**Target minimum direct gap of Mo2Se3S (single layer) and the corresponding strain along a shortest lattice vector under uniaxial stress**

The aim is to establish, by HSE06 calculations in VASP 6.6.1, the strain along a shortest lattice vector under uniaxial stress at which the minimum direct gap of Mo2Se3S (single layer) equals 1.957 eV to within 0.010 eV. Before these calculations, all structures had been relaxed using PBE. For this study, calculations are possible at 0, +1, +2 and +4 % and at no other setting.

A first calculation at 0 % yields 2.006 eV. Because the first setting was at the edge of the range and its value was too high, the remaining settings all lie in one direction. +1 % follows and returns 1.958 eV. The value falls within tolerance, which concludes the search after two runs.